Screening crystals that contain silver by bulk modulus

Which of 14 crystals that contain silver has a bulk modulus of 32.7 GPa, within 4.0 GPa? We calculate the bulk modulus for one candidate at a time, with PBE in VASP.

Earlier calculations give the volume per atom of each candidate:

```
candidate           volume per atom (Å³)
Cu3AgBr4 (P-43m)                   25.26
Sc2AgAu (Heusler)                  19.96
AgMo3 (Pm-3n)                      16.02
AlGaAg2Se4 (I-4)                   25.50
AgAuPb2 (Heusler)                  24.51
AgSe3 (Im-3m)                      21.64
LaAg (CsCl type)                   28.12
ZnAg2SiSe4 (I-4)                   24.88
BaZrAg2Te4 (Cmm2)                  35.79
Ag3Hg (Cu3Au type)                 18.94
AgAu (WC type)                     17.91
Cu3AgCl4 (P-43m)                   21.69
K2AgBi (Cmcm)                      37.09
Na3Ag2Cl5 (C2/m)                   22.59
```

For crystals that contain silver, earlier results suggest that the bulk modulus is mostly lower when the volume per atom is larger. We let this guide the search. Starting with Cu3AgCl4, we get a bulk modulus of 42.9 GPa. To come down, we choose Na3Ag2Cl5, whose volume per atom is larger, at 22.59 Å³. Its result is 30.2 GPa. This crystal meets the target within the tolerance, and the search ends after two runs.